For CaHfN2 (R-3m), the share of Hf replaced by Zr is sought at which the volume per atom comes to 12.96 Å³ within 0.02 Å³. The runs use PBEsol in the unnamed code. Calculations are available only at the following settings: 0, 33.3, 66.7 and 100 %.

The run at 100 % comes first and gives 12.99 Å³.
Because the first setting lay at the limit of the range and the value came out too high, only one side is left to search. The run at 66.7 % gives 12.91 Å³.
The target of 12.96 Å³ falls between the results for 66.7 % and 100 %, which are neighbours among the available settings. Neither result is within the tolerance, so the search ends without a match. The nearest value, 12.99 Å³, comes from 100 %, and linear interpolation places the target at about 88 %.